The aim was to find the shear strain between [010] and [001] at which Ni3Cu3Sn2 (Pm) attained a mean nearest-neighbour distance of 2.5394 Å within 0.0008 Å. Calculations were performed with PET-OMAD-S in UPET. Only the settings 0, +1.5, +3 and +4.5 % were available for the calculations.

At +1.5 %, the initial run resulted in 2.5520 Å.

As the value lay above the target and its dependence on the setting was not yet known, a second point at +3 % was calculated. It gave 2.5463 Å.

A straight line through the last two runs reached the target at about +4.8 %. The nearest available setting, +4.5 %, gave 2.5398 Å.

The result was accordingly accepted as matching the target of 2.5394 Å, and the search was stopped.